Among 12 crystals that contain lead, one with a density of states near the Fermi level of 0.227 states/eV per atom, within 0.010 states/eV per atom, is sought. Candidates are calculated one at a time with r2SCAN in VASP. The mean nearest-neighbour distance of the candidates, taken from earlier calculations, is listed below.

| candidate | mean nearest-neighbour distance (Å) |
|---|---|
| ZrPbPI (R3m) | 2.80 |
| MgAg2Pb (P6_3/mmc) | 2.83 |
| SiGe4Sn2Pb (Pm) | 2.55 |
| CdCu2PbTe4 (I-42m) | 2.66 |
| YPb3 (Cu3Au type) | 3.44 |
| TiNiGePb (Pmn2_1) | 2.57 |
| CuSn2Pb2 (Ccc2) | 2.82 |
| Lu2Pd2Pb (P4/mbm) | 2.85 |
| GePb6C (Cm) | 2.56 |
| CdSnPb (Fmmm) | 3.11 |
| GePb5C4 (P3m1) | 2.35 |
| ThCu2Pb2 (P4/nmm) | 2.75 |

The choice is guided by earlier results for crystals that contain lead: where the mean nearest-neighbour distance is larger, the density of states near the Fermi level is mostly higher as well. The first result, for CuSn2Pb2, is 0.497 states/eV per atom. The value is too high, so GePb5C4 is tried next for its smaller mean nearest-neighbour distance of 2.35 Å. It gives 0.221 states/eV per atom. This crystal is the one looked for, found after two runs.